Selecting among crystals of space group C2/c by band gap

This section identifies which of 8 crystals of space group C2/c reaches a band gap of 2.28 eV to within 0.09 eV. Each candidate is calculated in turn with PBE in Quantum ESPRESSO. Structural relaxation had been carried out with PBEsol before the present calculations.

The candidates and their known mean atomic mass are as follows.

| candidate | mean atomic mass (u) |
|---|---|
| Hg2P3Cl | 88.3 |
| Ca2VN3 | 28.9 |
| Sc2Te3 | 94.5 |
| LaNbO4 | 49.3 |
| PdSeO4 | 41.6 |
| GaAuO3 | 62.9 |
| TiSiGe | 49.5 |
| SbO2 | 51.3 |

For crystals of space group C2/c, earlier results indicate that the band gap is mostly smaller where the mean atomic mass is higher. This trend guides the search.

As the first candidate, Hg2P3Cl has a band gap of 1.07 eV. The value is too low. We therefore turn to GaAuO3, whose mean atomic mass is lower at 62.9 u, and obtain 1.33 eV. This is below the target, so a crystal with a lower mean atomic mass is next: LaNbO4, with 49.3 u. It gives 3.67 eV. The linear estimate from the last two results places the target near a mean atomic mass of 57.4 u. The closest remaining candidate is SbO2, at 51.3 u, which yields 2.30 eV. This matches the target of 2.28 eV, so the search ends with this crystal.